In this exercise we ask at which biaxial strain in the (0001) plane the density of Li2TaNbO6 (R3) reaches 5.690 g/cm³, within 0.010 g/cm³. We answer it with PBE calculations in VASP. Only the settings -1.5, -0.75, 0, +0.75 and +1.5 % are open to us, so we work with these.

At +0.75 %, the first calculation gives 5.470 g/cm³.
The current value is too low, and stretching a crystal usually lowers its density. Both together point to 0 % as the next setting. Running it gives 5.541 g/cm³.
A straight line through the last two runs reaches the target at about -1.57 %. The nearest available setting is -1.5 %, and it gives 5.685 g/cm³.
That is within the tolerance of the target, so no further runs are needed.

To keep track of the steps, the following table gives each run in turn, starting with the first.

| strain (%) | density (g/cm³) |
|---|---|
| 0.75 | 5.470 |
| 0 | 5.541 |
| -1.5 | 5.685 |